Find one of 12 crystals of space group I-42m whose maximum zone-centre phonon frequency without LO shift is 658 cm⁻¹, within 20 cm⁻¹. You compute the candidates one after another using MACE-MPA-0 in MACE.

The following table shows, for each candidate, the bulk modulus that earlier calculations report.

```
candidate   bulk modulus (GPa)
TiMnCu2S4                 68.7
KLi2PS4                   29.1
Be3HgO4                  152.4
ZrZnCu2Se4                55.9
NiPb3P4                   51.2
Al4As3P                   88.6
Cu3PTe4                   48.2
AlNi2AgTe4                55.7
V2CrO6                   144.1
ZnBeSn2As4                64.4
MgBe3O4                  172.7
NiSn3P4                   67.9
```

Past results for crystals of space group I-42m guide the search. In these crystals a higher bulk modulus mostly means a higher maximum zone-centre phonon frequency without LO shift.

The first candidate is Al4As3P, and its maximum zone-centre phonon frequency without LO shift comes out as 380 cm⁻¹.

Too low, so you choose Be3HgO4, whose bulk modulus is higher at 152.4 GPa. The calculation gives 664 cm⁻¹.

The value is close enough to 658 cm⁻¹, so this crystal is the answer.